### Selecting among films with (001) faces that contain bromine by ionisation energy

Which of 9 films with (001) faces that contain bromine has an ionisation energy of 6.54 eV, within 0.07 eV? The ionisation energy is calculated with PBEsol in VASP, one candidate at a time. Previous calculations supply the band gap for all candidates. They are collected in the following table.

| candidate | crystal structure | film | band gap (eV) |
|---|---|---|---|
| CsBr(001) | rock salt | 3.6 Å | 4.2 |
| Ba2BrCl3(001) | – | 9 Å, Br at the surface | 5.1 |
| AgBr(001) | rock salt | 14.2 Å | 0.6 |
| Na2Li3Br5(001) | – | 14 Å, Na at the surface | 4.7 |
| Sr4H7Br(001) | – | 14 Å, Br at the surface | 3.1 |
| NaBr(001) | rock salt | 11.9 Å | 4.2 |
| RbBr(001) | rock salt | 13.6 Å | 4.3 |
| Li3Ag2Br5(001) | – | 14 Å, Ag at the surface | 1.0 |
| KBrO4(001) | I4_1/a | 6.5 Å | 3.4 |

Earlier results for films with (001) faces that contain bromine show that those with a larger band gap mostly have a higher ionisation energy. This guides the choice of the next candidate.

For the first candidate, KBrO4(001), the result is 7.60 eV. This is too high, so the next candidate has a smaller band gap: Li3Ag2Br5(001), at 1.0 eV. It gives 4.92 eV. The value falls short of the target. A crystal with a larger band gap is next, Sr4H7Br(001) with 3.1 eV, and it gives 5.87 eV. The search ends without a match. From the results so far and the rule that guided the search, the wanted crystal should have a band gap between 3.1 eV and 3.4 eV. None of the untried candidates falls in that range. The closest result is that of Sr4H7Br(001), with 5.87 eV.